Which of 9 crystals of space group Pm has an effective electron mass of 0.10 mₑ, to within 0.01 mₑ? We calculate the effective electron mass for one candidate at a time, using PBE in VASP. The crystal structures used here had been relaxed beforehand with another method, PBEsol.

For each candidate, the band gap has been calculated before, and we gather these values in the table below.

| candidate | band gap (eV) |
|---|---|
| Si2GeSnO8 | 2.369 |
| Hf3SiGe2N8 | 2.019 |
| LaLuY2O6 | 4.068 |
| HfSiSn2O8 | 1.988 |
| HfSiGeN4 | 2.056 |
| HfGe2N4 | 1.598 |
| HfSiGe2O8 | 1.877 |
| BaSrTi2O6 | 1.933 |
| ZnCd3Se2S2 | 0.755 |

To guide the choice, we use what earlier results for crystals of space group Pm show, namely that a larger band gap usually comes with a larger effective electron mass.

For Si2GeSnO8, our first candidate, the result is 0.33 mₑ. This is too high, so we turn to a crystal with a smaller band gap: HfGe2N4, whose band gap is 1.598 eV. It gives 0.29 mₑ. Since the result is too high, we choose ZnCd3Se2S2, whose band gap of 0.755 eV is smaller. The calculation gives 0.10 mₑ. This crystal is therefore the one we were looking for.